Hunting for a particular elastic constant C12 among crystals that contain zirconium

Which of 9 crystals that contain zirconium has an elastic constant C12 of 214 GPa, to within 3 GPa? To find out, the elastic constant C12 is calculated for one candidate at a time with MACE-MPA-0 in MACE 0.3.16. For each candidate, the volume per atom has already been calculated. Those values are as follows.

\begin{tabular}{lr}
\hline
candidate & volume per atom (Å³) \\
\hline
SrZrNi2Sb2 (R3m) & 22.86 \\
Li5ZrAs2N (P4/mmm) & 15.15 \\
Zr2Mn3Fe3N2 (P-4m2) & 11.70 \\
ScZrAg6 (P-6m2) & 18.82 \\
ZrS (rock salt) & 17.95 \\
ZrTiWN3 (P3m1) & 10.74 \\
ZrHfPb2O6 (R3m) & 14.99 \\
ZrCoNiSi2 (I-4m2) & 13.64 \\
Zr2PC (P4/mmm) & 15.87 \\
\hline
\end{tabular}

Looking at earlier results for crystals that contain zirconium, a larger volume per atom generally comes with a lower elastic constant C12. This trend, limited to crystals that contain zirconium, shapes the search.

1. The first candidate is Zr2Mn3Fe3N2, with an elastic constant C12 of 92 GPa.
2. Since the value is below the target, a crystal with a smaller volume per atom comes next. ZrTiWN3, whose volume per atom is 10.74 Å³, yields 212 GPa.

This crystal is the one the search set out to find.